The question here is which biaxial strain in the (0001) plane gives LiAlSn2O6 (R3) a band gap of 2.73 eV, within 0.02 eV. We calculate the band gap with PBE, using GPAW. The crystal structures come from an earlier relaxation with PBEsol. The calculations are possible at -1.2, 0, +1.2 and +2.4 % and at no other setting.

At +2.4 %, our first run yields 2.25 eV. I start at one end of the range, and the result falls short. This leaves settings on one side only. With 0 %, the value becomes 2.60 eV.

A linear estimate from the last two points puts the target at about -0.9 %. The closest setting available is -1.2 %, and it yields 2.74 eV. The run at -1.2 % gives 2.74 eV and so meets the target. In all, we make three runs.